In this exercise, the share of Cd replaced by Al is varied until the maximum gap near the Fermi level of CdTe (wurtzite) lies within 0.020 eV of 0.709 eV. The maximum gap near the Fermi level is calculated with WC in SIESTA 5.4.2. Keep in mind that calculations are possible at 0, 5.56, 12.5 and 25 % only.

At 25 %, the first run gives 0.316 eV. Since the starting setting was an extreme one and its result came out too low, the search can only move in one direction. Trying 12.5 % gives 0.580 eV. Drawing a straight line through the last two results gives an estimate of about 6.4 %. We run at 5.56 %, the nearest available setting, and get 0.712 eV. The target of 0.709 eV is now met within the tolerance, and the search is complete.

In the table that follows, the runs described above are given in the same order as they were run.

| share replaced (%) | max. gap near the Fermi level (eV) |
|---|---|
| 25 | 0.316 |
| 12.5 | 0.580 |
| 5.56 | 0.712 |